### Tuning the volume per atom of InCuO2 (R-3m) by biaxial strain in the (0001) plane

At what biaxial strain in the (0001) plane does the volume per atom of InCuO2 (R-3m) come to 14.10 Å³, within 0.04 Å³? Calculations with PBE in Quantum ESPRESSO 7.5 will settle this. The calculations are limited to a fixed set of settings, namely -2, -1, 0, +1 and +2 %, and no values in between are available.

The first calculation is done at +2 %. It gives 14.53 Å³. The value so far is too high. Since stretching a crystal usually gives it more volume, the next setting should lie on the side this indicates, and so we take 0 %, which gives 14.12 Å³. That lies within the tolerance of the target, so the search ends here.